The density of Sr2Pd3PtAs4 (Cm) is to be brought to 8.04 g/cm³, within 0.02 g/cm³. The required biaxial strain in the (001) plane is found by runs with PBE, done in VASP. Calculations can be carried out at -2.4, -1.2, 0, +1.2 and +2.4 %, and at no other settings.

At 0 %, a first value of 7.94 g/cm³ is obtained. The present value is too low. The side to search is set by a known relation: stretching a crystal usually lowers its density. Accordingly -1.2 % is used. It yields 8.05 g/cm³. With this, the tolerance is met after two runs. No further runs are made.